# HfTiMo2 (P2/m): choosing the pressure to reach a given lattice parameter c

At what pressure does the lattice parameter c of HfTiMo2 (P2/m) come to 5.342 Å, within 0.003 Å? Calculations with PBEsol in VASP provide the answer. Only a fixed set of settings could be run, namely 0, 1.5, 3, 4.5 and 6 GPa.

The starting point was 6 GPa, where the value came out as 5.295 Å. The last result was too low, and because pressure usually shortens the lattice parameters, the following run used 3 GPa. It returned 5.327 Å. The last two runs, joined by a straight line, point to about 1.6 GPa. I therefore calculated at 1.5 GPa and obtained 5.343 Å. This is within the tolerance, so the search ended there after three runs.